Suppose we need the minimum direct gap of GaInO3 (R-3) to be 1.91 eV, to within 0.01 eV. At which biaxial strain in the (0001) plane does that happen? Calculations with PBEsol in VASP can tell us. You cannot pick any value you like here. Runs are possible at -1.6, -0.8, 0, +0.8 and +1.6 %, and at no other settings.

To begin, a run at 0 % yields 1.85 eV. Since the result is too low and a single run cannot show the direction, we try +1.6 % next, which gives 1.72 eV. Next, we draw a straight line through the last two points. It meets the target near −0.74 %, so we run at −0.8 %, the closest setting, and get 1.89 eV. Since the last step helped but did not go far enough, we continue to −1.6 %, which yields 1.91 eV. Since this lies within the tolerance, no further runs are needed.